Using MACE-MPA-0 in MACE 0.3.16, we searched for the biaxial strain in the (010) plane that brings the mean nearest-neighbour distance of Mn5Ir2Mo (Amm2) to 2.557 Å, with a tolerance of 0.004 Å. The set of settings we were able to run comprises -1.6, -0.8, 0, +0.8 and +1.6 % and nothing else.

A first run at −1.6 % yielded 2.507 Å. The value obtained so far was too low, and since stretching a crystal usually moves its atoms apart, the search moved to 0 %, which gave 2.541 Å. Drawing a straight line through the two most recent results puts the target near +0.75 %. We therefore chose +0.8 %, which is as close as the settings allow, and found 2.559 Å. This lies within the tolerance, so the search ended here after three runs.